Effect of biaxial strain in the (001) plane on the mean nearest-neighbour distance of TiNbPb2O6 (P4/mmm)

At which biaxial strain in the (001) plane does the mean nearest-neighbour distance of TiNbPb2O6 (P4/mmm) equal 2.1445 Å, within 0.0010 Å? The question is answered by PBE calculations in VASP 6.6.1. The setting can take only the values -2.25, -1.5, -0.75 and 0 %, and no others are available for calculation.

A first calculation at 0 % gives a value of 2.1572 Å.

At this stage the result was too high. It is known that stretching a crystal usually moves its atoms apart. Accordingly, the search moved to −1.5 %, where the calculated value was 2.1439 Å. This satisfies the tolerance. In total the search comprised two runs.